The question is which biaxial strain in the (0001) plane brings the density of SrZrPt2Bi2 (R3m) to 10.792 g/cm³, within 0.010 g/cm³. Calculations with PBEsol in Quantum ESPRESSO answer it. Runs are possible only at 0, +0.75, +1.5 and +2.25 %.

Starting at +1.5 % yields 10.720 g/cm³. The value so far is too low. It is known that stretching a crystal usually lowers its density. This points to 0 %. The run there gave 10.852 g/cm³.

The linear estimate from the last two runs is about +0.68 %. The closest setting on offer is +0.75 %. The result is 10.787 g/cm³. The value falls inside the tolerance. The search took three runs in all.